Among 13 point defects in crystals that contain cadmium, one with a defect formation energy of 0.934 eV, within 0.100 eV, is sought. The defect formation energy is obtained with PET-MAD-S 1.6 in UPET 0.3.1, one candidate per run.

The table lists the maximum shift of a host atom of each candidate, taken from earlier calculations.

| candidate | crystal structure | defect | max. shift of a host atom (Å) |
|---|---|---|---|
| CdAg | CsCl type | Cd vacancy, cell of 31 atoms | 0.1 |
| CdSnTe2 | R-3m | Cd vacancy, cell of 27 atoms | 0.1 |
| Cd2AsP3 | C2 | Cd interstitial, cell of 25 atoms | 0.2 |
| Cd4SeS3 | P3m1 | Se vacancy, cell of 31 atoms | 0.6 |
| Zn6CdHgS8 | P3m1 | S vacancy (site 1 of 8), cell of 47 atoms | 0.5 |
| Zn2Cd2SeS3 | Pm | Se interstitial, cell of 33 atoms | 1.1 |
| CdAuSn2 | P-3m1 | Au-on-Cd antisite, cell of 36 atoms | 0.1 |
| Cd2HgSeS2 | P3m1 | Hg-on-Cd antisite (next to 4 S), cell of 24 atoms | 0.0 |
| Cd5HgTeSe5 | P3m1 | Te-on-Se antisite (site 5 of 5), cell of 36 atoms | 0.1 |
| Ca2MgCdI2N2 | Cmm2 | Mg-on-Ca antisite, cell of 32 atoms | 0.2 |
| Zn2CdSeS2 | I-4m2 | Cu interstitial, cell of 31 atoms | 0.1 |
| GaCd2AgSe4 | Pmn2_1 | Se vacancy (site 2 of 3), cell of 31 atoms | 1.2 |
| Li4In2CdPd | R3m | Cd-on-Li antisite (site 2 of 4), cell of 32 atoms | 0.1 |

Earlier results for point defects in crystals that contain cadmium show that those with a larger maximum shift of a host atom mostly have a higher defect formation energy. This guides the choice of the next candidate.

1. For the first candidate, the Se vacancy in GaCd2AgSe4, the defect formation energy comes out as 2.657 eV.
2. To bring the value down, the Se vacancy in Cd4SeS3 is calculated next, with a smaller maximum shift of a host atom of 0.6 Å. It yields 2.978 eV.
3. The value for the Se vacancy in Cd4SeS3 went the wrong way, which shows that maximum shift of a host atom does not fully determine the result. The search continues. Since the value is above the target, a crystal with a smaller maximum shift of a host atom is chosen next. This is the Cd vacancy in CdAg (0.1 Å), which gives 0.819 eV.
4. To bring the value up, the Cd interstitial in Cd2AsP3 is calculated next, with a larger maximum shift of a host atom of 0.2 Å. It yields 0.945 eV.

The result matches the target of 0.934 eV within the tolerance, so this crystal is the one sought.